Among 15 magnesium vacancies, we searched for one with a defect formation energy of 4.901 eV to within 0.200 eV. Each candidate was calculated in turn with MACE-MPA-0+D3(BJ) as implemented in MACE 0.3.16.

The table below lists the outward shift of the neighbours of each candidate, taken from earlier calculations.

\begin{tabular}{lrrr}
\hline
candidate & crystal structure & defect & mean outward shift of neighbours (Å) \\
\hline
MgZnSeS & P3m1 & Mg vacancy, cell of 35 atoms & -0.2 \\
Mg2SiO4 & spinel & Mg vacancy, cell of 55 atoms & 0.1 \\
MgCdF4 & P4/mmm & Mg vacancy, cell of 23 atoms & 0.2 \\
Mg2SnO4 & spinel & Mg vacancy, cell of 27 atoms & 0.1 \\
Mg2Zn3CdTe6 & P3m1 & Mg vacancy (site 1 of 2), cell of 35 atoms & -0.3 \\
MgHgS2 & R3m & Mg vacancy, cell of 27 atoms & -0.1 \\
Mg3ZnO4 & Pm-3m & Mg vacancy, cell of 31 atoms & 0.1 \\
MgCuO3 & R-3 & Mg vacancy, cell of 39 atoms & 0.0 \\
MgZnO2 & R3m & Mg vacancy, cell of 27 atoms & 0.2 \\
Mg6ZnCdO8 & P2/m & Mg vacancy (site 4 of 4), cell of 31 atoms & 0.1 \\
MgS & P6\_3mc & Mg vacancy (site 2 of 4), cell of 47 atoms & 0.1 \\
SrMg2Bi2 & P-3m1 & Mg vacancy, cell of 29 atoms & -0.1 \\
Mg4ZrTiO8 & C2/m & Mg vacancy (4-fold site), cell of 27 atoms & 0.1 \\
Mg2Al3GaO8 & Cm & Mg vacancy (site 2 of 2), cell of 27 atoms & 0.1 \\
MgZn4O5 & R-3m & Mg vacancy, cell of 39 atoms & 0.1 \\
\hline
\end{tabular}

The search is guided by a trend seen in earlier results for magnesium vacancies. In these, a larger outward shift of the neighbours is mostly accompanied by a higher defect formation energy. The first candidate was the Mg vacancy in Mg4ZrTiO8, with a defect formation energy of 8.301 eV. The value was too high. The next candidate, the Mg vacancy in MgHgS2, has a smaller outward shift of the neighbours of −0.1 Å, and it gave 4.819 eV. It is therefore the crystal that was looked for. The search required two runs.